Candidate selection for a required mean nearest-neighbour distance among crystals that contain niobium

We require a crystal, from 10 crystals that contain niobium, whose mean nearest-neighbour distance is 2.23 Å (tolerance 0.03 Å). Each candidate is calculated in turn with VASP 6.6.1 at the PBEsol level.

Known values of mean atomic mass for the candidates are as follows.

```
candidate,mean atomic mass (u)
Cs2TaNbO6 (Pmm2),63.57
HfTi2NbO8 (Imm2),41.26
Nb3In (P4/mmm),98.38
Ti2NbCN2 (Immm),38.11
ZrTi2NbSi4 (Pmmm),49.03
Na2TaNbO6 (P4/mmm),41.58
Zr2NbCN2 (P3m1),52.56
Zr2NbWC4 (C2/m),63.40
NbPt2Mo (Pmm2),144.75
TiNbVN3 (Imm2),38.96
```

Among crystals that contain niobium, a higher mean atomic mass has generally gone with a larger mean nearest-neighbour distance in earlier results, and the search is steered accordingly. Starting with Na2TaNbO6, the mean nearest-neighbour distance comes out at 2.13 Å. Next comes Zr2NbCN2, chosen for its higher mean atomic mass of 52.56 u because the last result was too low, and it yields 2.25 Å. That identifies the crystal sought. The search is complete after two runs.